Here is how I looked for the thickness of a film with (10-10) faces that brings the minimum direct gap of GaSb (wurtzite) to 1.6 eV, within 0.1 eV. All runs used PBEsol in VASP 6.6.1. These calculations start from structures that had already been relaxed with r2SCAN. Keep in mind that the calculations can only be done at 3.8, 7.6, 11.4 and 15.2 Å.

First I tried 7.6 Å and got 0.7 eV.
The value was below the target, so I added a run at 11.4 Å to see the direction. That gave 0.6 eV.
Wrong direction. Going to the other side, at 3.8 Å, gave 1.5 eV.
With that, the target of 1.6 eV is met within the tolerance, and the search is done.